## Locating a target density among crystals of space group Pm

The question is which of 11 crystals of space group Pm has a density of 6.520 g/cm³, within 0.100 g/cm³. The density is calculated for one candidate at a time with r2SCAN+D3(BJ) in VASP.

Known in advance, the mean atomic mass of the candidates is shown below.

```
candidate   mean atomic mass (u)
Ti4Te3SeS4                  65.1
WMoTeS3                     83.9
InSb3Te6                   124.6
Sn4Te5S3                   100.8
HfPtSe2S2                   99.3
Ga2In2AsN3                  60.8
YTaSe5S                     87.1
WMoTe2Se2                  115.5
Re4Te5Se3                  135.0
ZnSnO2                      54.0
W4TeSe3S4                  102.3
```

For crystals of space group Pm, earlier results point to a link: a higher mean atomic mass usually comes with a higher density. The search uses this as a guide.

First in line is WMoTe2Se2, whose density is 8.286 g/cm³. Too high. Next comes WMoTeS3, whose mean atomic mass is lower, at 83.9 u, and its result is 6.974 g/cm³. A straight line through the last two results puts the target at a mean atomic mass of about 73.0 u. Of those left, Ti4Te3SeS4 comes nearest (65.1 u), and it gives 4.627 g/cm³. No remaining candidate has a mean atomic mass between 65.1 u and 83.9 u, which is where the results so far and the guiding rule put the wanted crystal. The search therefore ends without finding it. The nearest value was 6.974 g/cm³, obtained for WMoTeS3.